Finding the biaxial strain in the (0001) plane that gives AlGaIn2O6 (P-6m2) a set minimum direct gap

Using HSE06@PBE in GPAW, we searched for the biaxial strain in the (0001) plane giving a minimum direct gap of 3.726 eV for AlGaIn2O6 (P-6m2), to within 0.006 eV. Before these calculations, the crystal structures were relaxed with PBEsol. Runs were possible only at -0.5, 0, +0.5 and +1 %.

We started at 0 %, which gave 3.767 eV. The value was above the target, and the direction was not yet known, so we tried +0.5 % next. This gave 3.724 eV.

That result lay close enough to the target of 3.726 eV, so no further runs were made. By interpolation, the setting for exactly 3.726 eV was about +0.477 %.